Calculations with HSE06 in VASP are used to search 10 crystals that contain carbon for one with a band gap of 2.44 eV, within 0.20 eV. Only one candidate is calculated at a time. The calculations were performed on structures previously relaxed with PBEsol. Values of mean atomic mass, already available for all candidates, are listed here.

| candidate | structure | mean atomic mass (u) |
|---|---|---|
| Zn3SiGe2C3S3 | P31m | 41.8 |
| MgCdC2O6 | R-3 | 25.7 |
| Cs2PdC2 | P-3m1 | 79.3 |
| FeSe3C | R-3c | 61.0 |
| Na2MgC2O6 | R-3 | 17.3 |
| Y3TlC | Pm-3m | 96.6 |
| Zn2C | antifluorite | 47.6 |
| Na2PdC2 | P-3m1 | 35.3 |
| CsRb3CuIrC4 | P3m1 | 69.3 |
| Ge3C5 | P-43m | 34.7 |

For crystals that contain carbon, earlier results indicate that the band gap is mostly smaller where the mean atomic mass is higher. This trend is used in choosing the next candidate.

1. The first candidate is Zn2C, and its band gap is found to be 0.84 eV.
2. The value lies below the target. A candidate with a lower mean atomic mass is therefore needed, and MgCdC2O6, with 25.7 u, is calculated, giving 5.80 eV.
3. If the last two results are joined by a straight line, the target corresponds to a mean atomic mass of roughly 40.5 u. Among those not yet calculated, Zn3SiGe2C3S3 (41.8 u) is nearest, and the result is 2.44 eV.

This crystal meets the target within the tolerance, and no further candidates are examined after three runs.